For V3Mn3Sn2 (Pm), the question is which pressure brings the density to 8.28 g/cm³, within 0.03 g/cm³. Runs with MACE-MPA-0 in MACE settle it. We are restricted to the settings 0, 2.5, 5 and 7.5 GPa, since these are the only ones for which calculations can be run.

The search starts at 0 GPa, where the calculation gives 7.74 g/cm³. The value so far is too low. Since pressure raises the density, the next setting lies on the side that corrects this, and it is 5 GPa. It gives 8.11 g/cm³. The last two runs, joined by a straight line, point to roughly 7.3 GPa. At 7.5 GPa, the nearest available setting, the result is 8.27 g/cm³. This is close enough to the target, and no further run is needed.